At which share of Be replaced by Zn does the lattice parameter c of BeO (wurtzite) reach 4.57 Å, within 0.04 Å? We answer this with PBE calculations in Quantum ESPRESSO 7.5. The available runs cover 0, 16.7, 50, 83.3 and 100 % and no other settings.

A first run at 83.3 % yields 5.14 Å.

Too high, but a single run does not tell us the direction. At 16.7 % the result is 4.54 Å.

The result is close enough to 4.57 Å, and no further runs are needed.

The runs suggest that exactly 4.57 Å corresponds to about 20.0 %.